## Screening crystals that contain nitrogen by band gap

A band gap of 0.71 eV, within 0.08 eV, is wanted from one of 8 crystals that contain nitrogen. Calculations with PBE in CP2K test the candidates one after another. The candidates and their known mean atomic mass are as follows.

| candidate | structure | mean atomic mass (u) |
|---|---|---|
| Hf2Nb2SiN5 | Immm | 64 |
| Hf3Mo3C2N4 | P3m1 | 75 |
| Al2In3N5 | R3m | 47 |
| ScAl2N3 | P3m1 | 23 |
| Ni3RuN | C2/m | 58 |
| Y2AlGa2N5 | I-4m2 | 41 |
| AlGaIn2N4 | Ama2 | 48 |
| Si3Ge3N8 | Imm2 | 30 |

In crystals that contain nitrogen, a higher mean atomic mass tends to come with a smaller band gap. Earlier results show this, and it steers the next pick. Starting with Si3Ge3N8, we obtain 2.06 eV. That is too high. So we take a crystal with a higher mean atomic mass: AlGaIn2N4, at 48 u. It gives 0.76 eV. So this crystal is the one. The search took two runs.